**Looking through single layers for the right band gap**

The question was which of 8 single layers has a band gap of 0.807 eV, within 0.100 eV. I calculated the band gap one candidate at a time with PBE+D3 in SIESTA. The table below collects the mean nearest-neighbour distance of the candidates from earlier calculations.

| candidate | mean nearest-neighbour distance (Å) |
|---|---|
| GeSnSb4Te8 | 3.01 |
| MgCdCl4 | 2.57 |
| MgCdI4 | 2.97 |
| Sb4Te5Se | 2.91 |
| MgBr2 | 2.70 |
| Bi2Sb2Te3Se3 | 2.94 |
| BP | 1.88 |
| MgCdBr4 | 2.73 |

The guide here was a trend from earlier results for single layers, in which a larger mean nearest-neighbour distance mostly comes with a smaller band gap. Starting with GeSnSb4Te8, I got a band gap of 0.225 eV. Too low, so I picked Sb4Te5Se, whose mean nearest-neighbour distance of 2.91 Å is smaller. Its result was 0.832 eV. That matches the target of 0.807 eV, so the search among the crystals ended here after two runs.